Using VASP with PBEsol, we vary the biaxial strain in the (001) plane for Ni2PdPt (C2/m) until its volume per atom comes to 12.608 Å³, within 0.020 Å³. We can run the calculation at -3, -2, -1 and 0 %, but not at any other setting.

A first run at 0 % yields 12.847 Å³.

So far the result is too high. It is known that stretching a crystal usually gives it more volume. This points to -1 % as the next setting, which yields 12.726 Å³.

A linear estimate from the last two runs puts the target near -2.0 %. We run at -2 %, the closest available setting, and obtain 12.609 Å³.

That meets the target of 12.608 Å³ within the tolerance. The search ends after three runs.